Calculations with PBE+D3(BJ) in GPAW were used to locate the strain along [001] under uniaxial stress at which the uniaxial stress of BiSBr (Pnma) came to 0.416 GPa, within 0.050 GPa. Only the settings -2.4, -1.2, +1.2 and +2.4 % were available for the calculations.

The first run, at -2.4 %, gave -0.577 GPa.
It is known that more stretching needs more tensile stress. As the current value was too low, -1.2 % was tried next and yielded -0.270 GPa.
A linear estimate based on the last two runs gave about +1.5 %, and the next calculation was made at the nearest setting, +1.2 %. It gave 0.232 GPa.
A linear estimate from the last two runs placed the target near +2.1 %. The run at +2.4 %, the closest available setting, yielded 0.425 GPa.
This value fell within the tolerance, so the search was concluded after four runs.